**Which of the crystals that contain palladium has the wanted formation energy?**

We have 15 crystals that contain palladium. We look for one with a formation energy of -1.408 eV/atom, within 0.080 eV/atom. Each candidate is calculated separately with PBE+U, using VASP. We start from the mean atomic mass, which is known for all candidates:

```
candidate     structure  mean atomic mass (u)
Gd2Pd9Ge3          C2/c                   106
Gd5Ni6Pd3As7        P-6                    94
Gd2TbPd            Pnma                   145
LiCrPdF6          P-31c                    31
GdPdSi3            P2/m                    70
Gd11Zn9Pd4         Cmmm                   114
MnPdF4           I4/mcm                    40
CrAgPd2O4          C2/c                    55
EuGaPd2            Pnma                   109
EuZnPd             Pnma                   108
Gd3Pd4Bi8          Pbam                   171
CsMnPdF5           Imma                    49
Ba2Mn3Pd7O14       C2/m                    54
VPdPb3O6           R-3c                    80
GdAl3Pd            Cmmm                    69
```

To choose, we look at earlier results for crystals that contain palladium. There, a higher formation energy mostly goes with a higher mean atomic mass.

Start with Gd3Pd4Bi8. Its formation energy is -0.543 eV/atom. The value is above the target. The next candidate should have a lower mean atomic mass. We take EuGaPd2, whose mean atomic mass is 109 u. The result is -0.707 eV/atom. This is too high. So we pick a crystal with a lower mean atomic mass: GdPdSi3, with 70 u. It gives -0.634 eV/atom. The value for GdPdSi3 went away from the target. The mean atomic mass is clearly not the only factor. The search continues. We are too high. A crystal with a lower mean atomic mass should help. LiCrPdF6 has 31 u and gives -2.546 eV/atom. By a linear estimate, the target needs a mean atomic mass of about 54 u. The nearest crystal left is Ba2Mn3Pd7O14, with 54 u. Its value is -1.465 eV/atom. This crystal is the one we were looking for.